### Uniaxial stress of ZrO2 (P4_2/nmc) and the strain along [001] under uniaxial stress required for a given value

At what strain along [001] under uniaxial stress does the uniaxial stress of ZrO2 (P4_2/nmc) reach -4.84 GPa, within 0.90 GPa? Calculations with PBEsol in SIESTA 5.4.2 are used to answer this. Results can be obtained at -3, -1.5, +1.5 and +3 % and at no other setting.

At -3 %, the starting point, the result is -10.58 GPa.

It is known that more stretching needs more tensile stress. With the current value too low, the appropriate next setting is therefore -1.5 %, giving -4.99 GPa. The result meets the target within the tolerance, and the search stops here, after two runs.